At which biaxial strain in the (001) plane does the minimum direct gap of HfSiO4 (I4_1/amd) reach 5.43 eV, within 0.03 eV? This is answered here by calculations with PBEsol in CP2K 2026.2. The crystal structures were relaxed beforehand with r2SCAN, a different method from the one used for the values here. The runs were limited to -3, -1.5, 0, +1.5 and +3 %, and any answer has to be chosen from among these settings.

A first calculation at 0 % yields 5.66 eV. Too high so far. A second point is needed to see the direction, and the run at +3 % gives 5.22 eV. From the last two runs, a linear estimate places the target at roughly +1.6 %. The next run is at +1.5 %, the closest available setting, and yields 5.44 eV. This meets the target within the tolerance, and the search stops after three runs.

The complete set of runs described here is given in the table that follows, in chronological order.

```
strain (%),minimum direct gap (eV)
0,5.66
3,5.22
1.5,5.44
```